For 9 crystals that contain sulfur, the question is which one has a minimum direct gap of 2.780 eV within 0.100 eV. Runs use r2SCAN+D3(BJ)-ATM+SOC with the unnamed code, one crystal at a time.

The mean atomic mass is already known for each candidate:

| candidate | structure | mean atomic mass (u) |
|---|---|---|
| GaTlS2 | P-6m2 | 85 |
| InS | R-3m | 73 |
| Al4Te2SeS | P3m1 | 59 |
| ZnS | zinc blende | 49 |
| Ga4Te2SeS | P3m1 | 81 |
| MoTeS | P6_3mc | 85 |
| H4CSN2 | Pmc2_1 | 10 |
| In4Te2SeS | P3m1 | 103 |
| W3MoS8 | P-6m2 | 75 |

Earlier results for crystals that contain sulfur show that those with a higher mean atomic mass mostly have a smaller minimum direct gap. This trend guides the choice of candidates, and it applies only to crystals that contain sulfur.

A first calculation for InS yields 1.194 eV. Too low: the search moves to a lower mean atomic mass, choosing ZnS (49 u). The result is 2.736 eV. The search stops here, since this crystal meets the target. Total: two runs.